### Choosing the share of Hg replaced by Mg that gives LiHg (CsCl type) a wanted density of states near the Fermi level

This search concerns LiHg (CsCl type) and its density of states near the Fermi level. The target is 0.317 states/eV per atom, with a tolerance of 0.004 states/eV per atom. The setting to vary is the share of Hg replaced by Mg, and the runs use r2SCAN in the unnamed code. We can run calculations at the following settings only: 0, 25, 50, 75 and 100 %.

The first run is at 0 %. It gives 0.298 states/eV per atom. The first run was made at a setting at one end of the range, and its value was too low, so only settings on one side remain. The next run therefore uses 50 %, which gives 0.344 states/eV per atom.

By a linear estimate, the target lies at about 21 %. We take the nearest available setting, 25 %. The result is 0.319 states/eV per atom. This value is close enough to 0.317 states/eV per atom. The search ends after three runs.